Finding the shear strain between [010] and [001] that gives ZnSiN2 (Pna2_1) the minimum direct gap we want

Suppose we want the minimum direct gap of ZnSiN2 (Pna2_1) to be 3.457 eV, give or take 0.008 eV. What shear strain between [010] and [001] is needed? Calculations with PBE, using GPAW, will tell us. Only the following settings are available for the runs: 0, +2.25, +4.5 and +6.75 %.

At +4.5 %, the first run comes out at 3.438 eV. The value is too low, but with only one run we do not yet know which direction to take. A second run at +6.75 % gives 3.352 eV. The result moved away from the target, so we turn round and try 0 %, which gives 3.484 eV. A straight line through the last two runs reaches the target at about +1.4 %. The nearest setting available is +2.25 %, which gives 3.478 eV. The settings +2.25 % and +4.5 % are neighbours, and the target of 3.457 eV lies between their results, but neither result is within the tolerance. The closest is +4.5 %, with 3.438 eV. A straight line between the two results would reach the target at about +3.4 %.

To sum up, the following table gathers the runs described so far, listed in the order in which they were done.

| strain (%) | minimum direct gap (eV) |
|---|---|
| 4.5 | 3.438 |
| 6.75 | 3.352 |
| 0 | 3.484 |
| 2.25 | 3.478 |